To find the biaxial strain in the (100) plane that brings the strain normal to the plane of BaSrTi2O6 (I4mm) to 0.631 % (within 0.100 %), I ran a series of PBEsol calculations with VASP. Only the following settings are available for the runs: -2, -1, +1 and +2 %.

A first calculation at +1 % comes out at −0.569 %. At this point the result is too low. The physics helps here: a crystal that is stretched in a plane usually gets thinner across it. So −2 % is the sensible next step, and it returns 1.189 %. From the last two results, a straight line hits the target at roughly −1.0 %. The nearest setting, −1 %, gives 0.571 %. That meets the target within the tolerance, and the search ends here.